## Tuning the minimum direct gap of MgZnSeS (P3m1) by pressure

Target: a minimum direct gap of 2.351 eV for MgZnSeS (P3m1), within 0.010 eV. The setting varied is pressure, and the minimum direct gap is calculated with MS2 using GPAW 26.7.0. Only the following settings can be checked: 0, 1.5, 3 and 6 GPa.

A first calculation at 0 GPa returns 2.217 eV.

Too low at the extreme setting means every candidate left lies on one side of it. The next run uses 3 GPa and returns 2.351 eV. That is within tolerance of the target, so the search stops here.